Calculations with PET-OMat-S+D3(BJ) in UPET are used, one candidate at a time, to find which of 12 crystals of space group P31m has a longitudinal speed of sound of 6.626 km/s to within 0.200 km/s.

From earlier calculations, the volume per atom is available for every candidate. These values appear in the table that follows.

| candidate | volume per atom (Å³) |
|---|---|
| Al2Ga9InN12 | 11.6 |
| Cd6Te2SeS3 | 28.8 |
| Zr2TiZn3N6 | 11.7 |
| Cd6Te5Se | 33.6 |
| Mg5Cd6HgTe6S6 | 28.8 |
| AlGa3In2N6 | 12.6 |
| Cd6TeSe2S3 | 27.8 |
| CdHg5S6 | 25.8 |
| MgSn2I3Br3 | 34.6 |
| MgZn3Hg2Se6 | 25.3 |
| Al3In3SbAs3P2 | 25.5 |
| B6SbP5 | 12.3 |

Within crystals of space group P31m, earlier results show that the longitudinal speed of sound is mostly lower where the volume per atom is larger. This tendency guides the selection. With Cd6TeSe2S3 as the first candidate, the result is 3.648 km/s. Too low a result points to a smaller volume per atom, and B6SbP5, at 12.3 Å³, is calculated next, yielding 9.440 km/s. Since the value is too high, a crystal with a larger volume per atom is chosen next. This is MgZn3Hg2Se6, with 25.3 Å³, and it gives 3.634 km/s. The result is too low, so the next candidate should have a smaller volume per atom: AlGa3In2N6, at 12.6 Å³, which gives 6.754 km/s. With this result inside the tolerance, the search among crystals ends after four runs.